This entry searches 11 crystals that contain potassium for one with a minimum direct gap of 1.891 eV, within 0.100 eV. Candidates are calculated one by one with LDA in VASP. Relaxation of the structures was done earlier, with PBE. Candidates and their known mean atomic mass:

```json
[
  {"candidate": "KNaH2S2", "structure": "Pm", "mean atomic mass (u)": 21.37},
  {"candidate": "KCaCO3F", "structure": "P-6m2", "mean atomic mass (u)": 22.60},
  {"candidate": "KIn2AgSe4", "structure": "I-4", "mean atomic mass (u)": 86.56},
  {"candidate": "K4NbSbO6", "structure": "P3", "mean atomic mass (u)": 38.92},
  {"candidate": "KAu2Br3", "structure": "Cmcm", "mean atomic mass (u)": 112.12},
  {"candidate": "KAlMo2O8", "structure": "P-3m1", "mean atomic mass (u)": 32.16},
  {"candidate": "K3Cd2Cl7", "structure": "I4/mmm", "mean atomic mass (u)": 49.19},
  {"candidate": "KInSe2", "structure": "I-42d", "mean atomic mass (u)": 77.97},
  {"candidate": "KNaPdH4", "structure": "I-4m2", "mean atomic mass (u)": 24.65},
  {"candidate": "KInTe2", "structure": "I4/mcm", "mean atomic mass (u)": 102.28},
  {"candidate": "K2Te", "structure": "antifluorite", "mean atomic mass (u)": 68.60}
]
```

For crystals that contain potassium, earlier results indicate that the minimum direct gap is mostly smaller where the mean atomic mass is higher. The search uses this to decide which candidate to try. First candidate: KNaH2S2, with 2.562 eV. Too high. Next is a crystal with a higher mean atomic mass, K4NbSbO6 at 38.92 u. Result: 2.745 eV. For K4NbSbO6, the value moved the wrong way. The mean atomic mass is not the only factor. The search goes on. To bring the value down, K2Te is calculated (mean atomic mass 68.60 u, higher): 1.952 eV. This is the one that was looked for, with the target of 1.891 eV met.